For B2PN (P-4m2), we search for the biaxial strain in the (001) plane that gives an elastic constant C13 of 132 GPa within 1 GPa. The calculations use PBEsol in Quantum ESPRESSO. Only the settings -1.5, -1, -0.5 and 0 % are open to calculation.

At 0 %, the first run yields 125 GPa. A first result below the target at the outermost setting leaves only one direction open. The search therefore turns to -0.5 % and finds 129 GPa. A straight line through the two latest results crosses the target near -0.88 %. We therefore calculate at -1 %, the nearest setting, and get 132 GPa. The value falls within the tolerance, and the search concludes here.